This search looks for the share of Cd replaced by Mg that brings the formation energy of Cd4TeSeS2 (Pm) to -1.178 eV/atom, to within 0.030 eV/atom, using PBEsol in VASP 6.6.1. Runs are available at 0, 12.5, 50, 87.5 and 100 % and at no other settings.

Starting at 50 %, the calculation returns -0.848 eV/atom. Since the value is too high and the direction is not yet known, a second run is made at 100 %. It yields -1.185 eV/atom. This is within the tolerance of the target value, so no further runs are needed.